The question is which of 11 crystals of space group P2_1/c reaches a longitudinal speed of sound of 6.130 km/s, give or take 0.070 km/s. Each candidate gets its own PET-MAD-S 1.6 calculation in UPET.

From earlier calculations we already know the volume per atom for every candidate. The table lists them.

| candidate | volume per atom (Å³) |
|---|---|
| RuSb4 | 25.3 |
| BaBeS4 | 22.0 |
| WMoO4 | 11.0 |
| Na3YF6 | 14.0 |
| IrSnSe | 20.3 |
| Na3LuF6 | 13.5 |
| WMoC | 12.4 |
| BeAgN | 11.6 |
| CaBeS4 | 18.7 |
| HfWO4 | 11.9 |
| BeInN | 13.7 |

So to pick the next candidate, we lean on what earlier results show for crystals of space group P2_1/c: those with a larger volume per atom mostly have a lower longitudinal speed of sound.

The first candidate is WMoO4, which gives 7.343 km/s. Since the result is above the target, we pick Na3YF6 with its larger volume per atom of 14.0 Å³. That gives 4.555 km/s. The linear estimate from the last two results says volume per atom should be about 12.3 Å³. We take WMoC, with 12.4 Å³, the closest left, and get 5.884 km/s. A straight line through the last two results puts the target at a volume per atom of about 12.1 Å³. The closest remaining candidate is HfWO4, at 11.9 Å³, and it gives 6.086 km/s. That matches the target of 6.130 km/s within the tolerance, so this crystal is the one we wanted.